Finding a target effective electron mass among crystals of space group Pmm2

Among 12 crystals of space group Pmm2, one is sought whose effective electron mass lies within 0.030 mₑ of 0.774 mₑ. Candidates are calculated one after the other, using PBEsol in GPAW.

The table lists the band gap of each candidate, taken from earlier calculations.

| candidate | band gap (eV) |
|---|---|
| CaMgAsI | 1.02 |
| Zn4TeSeS2 | 1.16 |
| NbPb2SbO6 | 0.60 |
| MgCdSnO3 | 0.51 |
| ZrHfGe2O6 | 1.38 |
| Mg4Te2SeS | 1.73 |
| Ga3AlAs4 | 0.72 |
| Zr3HfO8 | 4.08 |
| ZrHfSn2O6 | 1.27 |
| KLaHfTiO6 | 2.27 |
| BaSrZr2O6 | 3.20 |
| ZrHfPb2O6 | 2.11 |

Within crystals of space group Pmm2, the effective electron mass is mostly larger where the band gap is larger. Earlier results show this trend. It guides which candidate comes next. The search starts with ZrHfPb2O6. The result is 0.322 mₑ. The value falls short. Moving to a larger band gap, the next candidate is Zr3HfO8 (4.08 eV). It gives 0.784 mₑ. The search ends with this crystal, after two runs. Its result is within the tolerance.